Using UPET 0.3.1 and PET-OMat-S, we search for the biaxial strain in the (100) plane at which CoNiAu2Sn4 (P2/m) reaches a density of 10.10 g/cm³ within 0.02 g/cm³. Calculations are available only at the following settings: 0, +1, +2 and +3 %.

We begin at 0 % and obtain 10.24 g/cm³. Recall that stretching a crystal usually lowers its density. The value so far being too high, the next run takes +1 %, and the result is 10.11 g/cm³. Here the result meets the target within the tolerance, and the search is complete after two runs.